## Fermi velocity of CdSe (rock salt) as a function of strain along [111] under uniaxial stress

At which strain along [111] under uniaxial stress does the Fermi velocity of CdSe (rock salt) come to 4.318 ×10⁵ m/s, within 0.010 ×10⁵ m/s? Calculations with PBEsol in SIESTA are used to answer this. Results can be obtained for 0, +1.2, +2.4 and +3.6 %, and for no setting in between or beyond.

A first run at 0 % yields 4.272 ×10⁵ m/s. Starting from an extreme setting gave a value that is too low. That leaves settings on one side only, and the next run, with +1.2 %, gives 4.279 ×10⁵ m/s. Continuing in the same direction, the next run is at +2.4 % and yields 4.340 ×10⁵ m/s. The search ends without a setting inside the tolerance. Of the two neighbours +1.2 % and +2.4 %, which bracket 4.318 ×10⁵ m/s, the closer result comes from +2.4 %, with 4.340 ×10⁵ m/s. Interpolating linearly between them gives about +2.0 %.